At what biaxial strain in the (0001) plane does SiGe (P3m1) get a volume per atom of 22.330 Å³, within 0.080 Å³? Calculations with Tersoff in LAMMPS 22 Jul 2025 answer that. Keep in mind that calculations could only be done for 0, +1.5, +3 and +4.5 %.

The first run, at 0 %, gives 21.272 Å³.

Here the physics helps: stretching a crystal usually gives it more volume. With the current value too low, the search moves to +1.5 %, giving 21.776 Å³.

Drawing a straight line through the last two points puts the target near +3.1 %. At +3 %, the closest setting available, the result is 22.292 Å³.

Close enough: the result is within tolerance, and three runs were needed in total.